At which share of Sn replaced by Nb does the net spin moment per atom of VSn3O8 (Immm) come to 0.24 μB, within 0.01 μB? Runs with HSEsol in VASP 6.6.1 were made to find out. The crystal structures had been relaxed with r2SCAN beforehand. Runs were possible only at the following settings: 0, 33.3, 66.7 and 100 %.

The first run, at 33.3 %, gave 0.17 μB. The value was too low. With only one run, the direction was unknown, so a second run followed at 0 %, giving 0.08 μB. From the last two runs, a linear estimate pointed to about 59 %. At 66.7 %, the nearest setting available, the result was 0.24 μB. The value lay within the tolerance, which ended the search.